# Locating the strain along [0001] under uniaxial stress at which GaInP2 (P3m1) attains a prescribed phonon-limited hole mobility at 300 K across the stress

This section follows a search for the strain along [0001] under uniaxial stress that gives GaInP2 (P3m1) a phonon-limited hole mobility at 300 K across the stress of 208.02 cm²/(V s), within 0.70 cm²/(V s), the phonon-limited hole mobility at 300 K across the stress being calculated with PBEsol in Quantum ESPRESSO 7.5. Mobilities combine HSE06 bands (VASP) with GGA electron–phonon couplings (Quantum ESPRESSO). At our disposal are runs at the settings -1, -0.5, 0, +0.5 and +1 % and at no others, and it is within this set that the answer has to be found.

Starting at 0 %, one obtains 203.74 cm²/(V s). This is too low, and since a single run does not show which way to go, a second run is made at +1 %. It gives 209.81 cm²/(V s). Taking the last two results as lying on a straight line gives an estimate of about +0.71 % for the target. The closest setting available is +0.5 %, where the calculation gives 207.78 cm²/(V s). That is close enough to 208.02 cm²/(V s), so no further run is needed.